Calculations with PET-MAD-S 1.6 in UPET are carried out at several values of the pressure until the volume per atom of Si (diamond) lies within 0.06 Å³ of 19.81 Å³. Results can be obtained at 0, 1.5, 3, 4.5 and 6 GPa and at no other setting.

The search begins at 6 GPa, which gives 19.01 Å³. The last value was too low, and pressure lowers the volume per atom. Accordingly, 4.5 GPa is tried next and yields 19.26 Å³. Drawing a straight line through the two latest results gives roughly 1.2 GPa. The run is made at 1.5 GPa, the nearest available, and returns 19.84 Å³. This falls within the tolerance of the target, so the search ends.